Finding the biaxial strain in the (100) plane at which B3PN2 (Imm2) reaches a target mean nearest-neighbour distance

This section asks which biaxial strain in the (100) plane gives B3PN2 (Imm2) a mean nearest-neighbour distance of 1.6840 Å, within 0.0040 Å, and answers it with AM05 calculations in VASP. Calculations can be done at 0, +1.2, +2.4 and +3.6 % and at no other setting.

At +1.2 %, the first run gives 1.6564 Å.

It is known that stretching a crystal usually moves its atoms apart. With the current value too low, the search continues at +3.6 %, which yields 1.6920 Å.

Since the target falls between the results at +1.2 % and +3.6 %, a run at +2.4 %, which lies between the two, comes next and gives 1.6737 Å.

No available setting meets the target. The target of 1.6840 Å falls between the results of the neighbours +2.4 % and +3.6 %, neither of which is close enough, and the nearer one is +3.6 % at 1.6920 Å. Linear interpolation places the target at about +3.1 %.